We search 11 crystals of two elements for a shear modulus of 51.3 GPa, within 7.0 GPa, calculating one candidate at a time with PBEsol in the unnamed code. The table below collects the volume per atom of each candidate, as earlier calculations give it.

```
candidate   structure  volume per atom (Å³)
SbP3               Pm                20.038
TiIr7           Fm-3m                14.053
V8Cr           I4/mmm                12.721
YBi         rock salt                30.338
Pt5Mo           P-62m                15.005
ThSn3      Cu3Au type                25.745
NbC         rock salt                11.015
InN         NiAs type                12.915
RuW              Pmma                14.537
AgAu           P4/mmm                16.782
SiGe             P2_1                19.015
```

We lean on a trend from earlier results. In crystals of two elements, the ones with a larger volume per atom mostly show a lower shear modulus, and that tells us where to look.

The first candidate is NbC, which gives 212.9 GPa.

Too high. We move to a larger volume per atom and take ThSn3, whose volume per atom is 25.745 Å³. It gives 36.8 GPa.

That is too low, so we pick a crystal with a smaller volume per atom: SbP3, at 20.038 Å³, which gives 27.1 GPa.

For SbP3, the value drifts away from the target, which tells us volume per atom is not the only thing that counts. We carry on with the search. Since we're below the target, we try SiGe, with its smaller volume per atom of 19.015 Å³. It gives 53.8 GPa.

That matches what we want, so this crystal is our answer.